Our question concerns AlPb2BiO6 (Fm-3m): which pressure yields a lattice parameter a of 8.002 Å within 0.009 Å? We proceed by running r2SCAN calculations in VASP. Since calculations could be done at 0, 4, 8 and 12 GPa only, the question must be answered among these values.

Starting at 8 GPa, we find 7.879 Å.

Because pressure usually shortens the lattice parameters and the current value is too low, the search moves to 0 GPa. The result there is 7.999 Å. That is close enough to 8.002 Å, and the search stops after two runs.